The aim is to find the share of Hg replaced by Zn at which HgS (P3_221) has a bulk modulus of 50.74 GPa, to within 3.00 GPa. Calculations were carried out with rVV10 in the unnamed plane-wave code. Calculations are available only at 0, 33.3, 66.7, 83.3 and 100 %.

The search begins at 0 %, where the result is 24.80 GPa. With the first run at the outermost setting and its value too low, only settings on the opposite side are left to consider. The next run, at 33.3 %, gives 31.61 GPa.

Moving in the same direction, the search continues at 66.7 %, as the previous step fell short. The result is 48.85 GPa. The tolerance is satisfied with this run, which concludes the search after three runs.